The task is to find the share of Sb replaced by P at which the bulk modulus of GaIn3Sb4 (Amm2) reaches 45.28 GPa, within 1.00 GPa. We answer this with MACE-MPA-0 calculations in MACE. Only the settings 0, 25, 50, 75 and 100 % can be used for runs.

The search begins with a run at 0 %, which gives 42.82 GPa. The first run used the setting at one end of the available range, and its result was too low. That leaves only the settings on one side, so the workflow moves on to 50 %, which gives 50.16 GPa.

Drawing a straight line through the last two results, we expect the target near 17 %. We run the closest available setting, 25 %, and get 45.74 GPa. This meets the target within the tolerance, and the search is complete after three runs.